Finding the pressure at which HfTiV2O8 (P2) reaches a set lattice parameter a

Which pressure brings the lattice parameter a of HfTiV2O8 (P2) to 5.369 Å, within 0.001 Å? Calculations with PBEsol, done in VASP, settle this. Only the settings 0, 1.5, 3 and 4.5 GPa can be computed.

Run 1 is at 0 GPa. It gives 5.378 Å. The value is too high. We know that pressure usually shortens the lattice parameters. So we move to 3 GPa. The result is 5.361 Å. From the last two runs, a straight line puts the target at about 1.6 GPa. At 1.5 GPa, the closest setting, the run gives 5.369 Å. This is close enough. The search stops.